Using r2SCAN in GPAW 26.7.0, we calculate the electron affinity of 12 films that contain germanium one at a time until one reaches 3.82 eV, within 0.10 eV. The calculations use crystal structures that had already been relaxed with another method, PBE.

The following table gives the band gap of every candidate, as found in earlier calculations.

```
candidate        crystal structure                               film  band gap (eV)
Ge4Br(0001)                      –  13 Å, H-capped, Br at the surface            0.3
SiGe5(010)                    Imm2                   18.2 Å, H-capped            0.7
CdGe2Te3(11-20)                  –            13 Å, Cd at the surface            0.6
GeTe(11-20)                    R3m                             16.9 Å            0.8
Ge4F(0001)                       –   13 Å, H-capped, F at the surface            0.3
GeO2(100)                   rutile                              4.5 Å            3.0
ZrGeTe4(110)                Cmc2_1                             11.5 Å            0.5
BeGeAsP(11-20)                 R3m                              9.5 Å            0.2
SiGeSn2(110)                  C2/m                   18.3 Å, H-capped            0.5
Ge2PbTe3(11-20)                  –            13 Å, Pb at the surface            0.7
Si2GeC(100)                 Pmn2_1                              8.6 Å            0.5
Si3GeSn2(010)                   Cm                    4.1 Å, H-capped            2.0
```

Earlier results for films that contain germanium show that those with a larger band gap mostly have a smaller electron affinity, and we use this to guide the choice of the next candidate.

For the first candidate, ZrGeTe4(110), the calculation gives 4.34 eV. The result is too high, so we pick SiGe5(010), which has a larger band gap of 0.7 eV. Its calculation gives 3.77 eV. This is the crystal we were looking for, so the search ends here after two runs.